Among 11 crystals that contain molybdenum, which reaches a minimum direct gap of 2.94 eV to within 0.09 eV? Calculations with CP2K at the optB88-vdW level, one crystal at a time, decide it. The table lists the mean nearest-neighbour distance of each candidate, taken from earlier calculations.

| candidate | structure | mean nearest-neighbour distance (Å) |
|---|---|---|
| WMo3S8 | Imm2 | 2.4268 |
| BaMo2Se2O11 | Cmc2_1 | 1.8300 |
| Mo2Se3S | P-3m1 | 2.5249 |
| MoSeS | R3m | 2.4810 |
| MoO3 | Pnma | 1.7756 |
| MoO3 | Ama2 | 1.7614 |
| Mo2SeS3 | P3m1 | 2.4468 |
| Mo2Te3S | Imm2 | 2.6622 |
| WMoBr4O4 | Pm | 2.0628 |
| MoS2 | P6_3/mmc | 2.4330 |
| MoPb2O5 | C2/m | 2.0028 |

Earlier results for crystals that contain molybdenum show that those with a larger mean nearest-neighbour distance mostly have a smaller minimum direct gap, which guides the choice.

1. Starting with MoS2, the minimum direct gap comes out as 1.59 eV.
2. Too low. Next is MoPb2O5, with the smaller mean nearest-neighbour distance of 2.0028 Å, giving 2.95 eV.

The target, 2.94 eV, is met within tolerance, so the search ends with this crystal after two runs.